The aim was to find the strain along [0001] under uniaxial stress at which the volume per atom of In2Ni3S2 (R-3m) reached 16.742 Å³, within 0.020 Å³. This was answered with PBE calculations in VASP 6.6.1. Runs were possible only at the following settings: -1.5, 0, +1.5 and +3 %.

The first run, at 0 %, gave 16.606 Å³. So far the value had been too low. It is known that stretching a crystal usually gives it more volume. On that basis +1.5 % was chosen next, and it gave 16.732 Å³. With this the target was reached within the tolerance. The search took two runs in total.